Here is how I found the biaxial strain in the (001) plane at which SrO (rock salt) has a density of 4.948 g/cm³, to within 0.008 g/cm³. All runs were done with PET-OMAD-S in UPET 0.3.1. The settings open to us are 0, +0.75, +1.5 and +2.25 %, and no other values can be run.

The first run, at +0.75 %, gave 5.058 g/cm³. Since the value was too high and stretching a crystal usually lowers its density, the sensible next step was +2.25 %. It gave 4.949 g/cm³. Since this lies within the tolerance, the search was complete after two runs.